We look among 13 crystals of space group R-3m for one with a volume per atom of 29.032 Å³, within 0.900 Å³. Each candidate is calculated separately with r2SCAN+rVV10 in VASP 6.6.1. The mean atomic mass is already known for every candidate and is listed below.

```
candidate,mean atomic mass (u)
ZrS2,52
GeTe,100
Y4Te3,105
SrCa2P2O8,28
Li3VNi3O8,25
B6O,12
TaS2,82
NaCuI2,85
LaOF,58
Mo2PS2,57
Mo2SiC,58
Y2B,63
La2Se3,103
```

Earlier results for crystals of space group R-3m show that those with a higher mean atomic mass mostly have a larger volume per atom. We use this to decide which candidate to try next.

For B6O, the first crystal we calculate, the volume per atom is 7.300 Å³. The result is below target, so NaCuI2, with a higher mean atomic mass of 85 u, is next. It gives 27.330 Å³. With the value too low, the next choice is GeTe, which has a higher mean atomic mass of 100 u and gives 28.443 Å³. So this is the crystal we were looking for.